## Dependence of the mean nearest-neighbour distance of BN (Fmm2) on strain along [100] under uniaxial stress

This entry determines the strain along [100] under uniaxial stress at which the mean nearest-neighbour distance of BN (Fmm2) reaches 1.4249 Å, within 0.0010 Å, using r2SCAN+rVV10 calculations in VASP. The data cover the settings -2.4, -1.2, 0, +1.2 and +2.4 % and no others.

A first calculation at 0 % returns 1.4441 Å. The value so far is too high. Since stretching a crystal usually moves its atoms apart, the next setting is -1.2 %, on the side this points to. It gives 1.4347 Å. Drawing a straight line through the two latest results puts the target near -2.5 %. At -2.4 %, the nearest setting, the result is 1.4252 Å. The search is complete after three runs, since the result lies within the tolerance.